The target is a density of 5.35 g/cm³ for ZnTe (zinc blende), within 0.01 g/cm³, and the setting to be found is the biaxial strain in the (001) plane. All runs use PBE in Quantum ESPRESSO. The available settings are limited to -0.75, 0, +0.75 and +1.5 %, and no runs are possible between or beyond them.

The first run, at 0 %, gives 5.43 g/cm³. The value so far is too high. Since stretching a crystal usually lowers its density, the next run moves to +1.5 %, which gives 5.35 g/cm³. With this result inside the tolerance, the search for 5.35 g/cm³ is complete after two runs.